# Among crystals of three elements: finding a crystal with a given volume per atom

Among 8 crystals of three elements, we looked for one with a volume per atom of 31.48 Å³, within 0.60 Å³. The volume per atom was calculated with PBE in VASP, candidate by candidate.

The mean atomic mass was already known for every candidate. It is listed below.

```
candidate	structure	mean atomic mass (u)
GeSn3Te4	P4/mmm	117.39
Sr4NbO	F-43m	76.56
Mg3CdTe4	P-3m1	86.97
Zr2PdS3	P4/mmm	64.17
Al4Fe3Co	I4/mmm	41.80
Zn2CdSe3	I4/mmm	80.01
Ga3As2P	Cm	65.00
Zn2Sb3O2	P4/mmm	75.43
```

Earlier results for crystals of three elements showed a pattern. Those with a higher mean atomic mass mostly had a larger volume per atom. This guided the choice. We started with Zr2PdS3. It gave 16.89 Å³. Below the target. A crystal with a higher mean atomic mass was needed. We took GeSn3Te4 (117.39 u), which gave 31.55 Å³. This crystal met the target of 31.48 Å³. The search ended.